Among 14 crystals of space group Amm2 that contain antimony, we seek one with a volume per atom of 22.803 Å³ within 1.000 Å³. The calculations use PET-OMat-S as implemented in UPET 0.3.1, one candidate at a time.

The following table gives the known mean atomic mass for all candidates.

```
candidate	mean atomic mass (u)
Cs2LiSbI6	115.6
Al3GaSb4	79.7
Al3InSb4	85.4
YbScSb4	117.5
K4Sb2O5	43.6
Al4SbAs2P	51.3
Na6SbPTe8	82.0
Al3BSbAs2P	49.3
Al4Sb3N	60.9
TaVSb2O10	45.4
MnCu7Sb4	82.2
AlB3Sb4	68.3
Rb6SbPTe8	105.4
Mg6AuSb	58.1
```

Earlier results for crystals of space group Amm2 that contain antimony show that a higher mean atomic mass mostly goes with a larger volume per atom. This trend guides the choice of candidates. We start with Al4Sb3N, which gives 24.015 Å³. Since the value is above the target, we try Mg6AuSb, with a lower mean atomic mass of 58.1 u. This gives 22.148 Å³. With this result inside the tolerance, the search identifies this crystal and stops.